The minimum direct gap of RuC3Br2O3 (C2/m) as a function of pressure

For RuC3Br2O3 (C2/m), the pressure is sought at which the minimum direct gap equals 4.819 eV to within 0.030 eV. The calculations employ G0W0@HSE06 and were run in VASP. All calculations start from structures that had previously been relaxed with HSE06+D3. The runs are restricted to 0, 2, 4 and 8 GPa, and no other settings are available.

The initial run was made at 0 GPa and produced 5.252 eV. The first run used the setting at one end of the range, and its value came out too high. That leaves only the settings on one side, so 4 GPa is tried next. It gives 4.815 eV. This lies within the tolerance of the target, and the search is concluded after two runs. An interpolation between the runs indicates that a value of exactly 4.819 eV corresponds to roughly 3.96 GPa.